Selecting among crystals that contain tungsten by formation energy

Calculations with r2SCAN+D3(BJ) in GPAW are used to find, among 9 crystals that contain tungsten, one whose formation energy is -1.062 eV/atom within 0.030 eV/atom. Candidates are taken one at a time. Previous calculations give the volume per atom for each of the candidates. These values are set out in the table that follows.

```
candidate,volume per atom (Å³)
NbW3Se3S5 (Pm),19.41
W4Te5Se3 (Pm),24.01
TaWSeS3 (P3m1),19.27
TiW3SeS7 (P3m1),18.45
W4TeSe3S4 (Pm),19.76
WSnSeS3 (P3m1),20.68
PtW2MoTe8 (Pm),25.69
NbW3SeS7 (P3m1),18.52
WSeS (R3m),19.18
```

The choice is guided by earlier results for crystals that contain tungsten: within that group, those with a larger volume per atom mostly show a higher formation energy.

The first calculation, for WSnSeS3, yields -0.476 eV/atom. Since the result exceeds the target, NbW3SeS7 is chosen next for its smaller volume per atom of 18.52 Å³. Its value is -1.019 eV/atom. The value is too high. A crystal with a smaller volume per atom is taken next, TiW3SeS7 (18.45 Å³), and gives -1.055 eV/atom. With -1.055 eV/atom, TiW3SeS7 meets the target of -1.062 eV/atom, after three runs.